**Search among antimony-doped crystals for a target substitution energy**

Which of 10 antimony-doped crystals has a substitution energy of 4.58 eV, within 0.20 eV? Substitution energy is calculated for one candidate at a time with HSE06 in the unnamed code. Table: change in volume per atom per candidate, from earlier calculations.

```
candidate    crystal structure                      defect  change in volume (%)
MgSe                  wurtzite  Sb-doped, cell of 48 atoms                  1.63
Nb3Sn                    Pm-3n  Sb-doped, cell of 32 atoms                 -0.18
CaP                      P-62m  Sb-doped, cell of 72 atoms                  0.95
MgZn6Te2Se5                R3m  Sb-doped, cell of 42 atoms                  0.69
GeSn2Te4                   P-1  Sb-doped, cell of 35 atoms                  0.38
Cu2GeSe3                  Imm2  Sb-doped, cell of 30 atoms                  1.39
CuSn                 NiAs type  Sb-doped, cell of 32 atoms                  0.18
Cu3AsSe4                 I-42m  Sb-doped, cell of 32 atoms                  1.02
FeSi                 CsCl type  Sb-doped, cell of 32 atoms                  3.83
Zn5Be2Se3S4                R3m  Sb-doped, cell of 42 atoms                  1.06
```

Trend used for selection, valid for antimony-doped crystals: a larger change in volume per atom usually goes with a higher substitution energy, according to earlier results.

The search starts with Sb-doped MgSe, which gives 4.31 eV.

Below target. A candidate with a larger change in volume per atom is taken: Sb-doped FeSi, change in volume per atom = 3.83 %, giving 4.54 eV.

Search complete: this crystal meets 4.58 eV.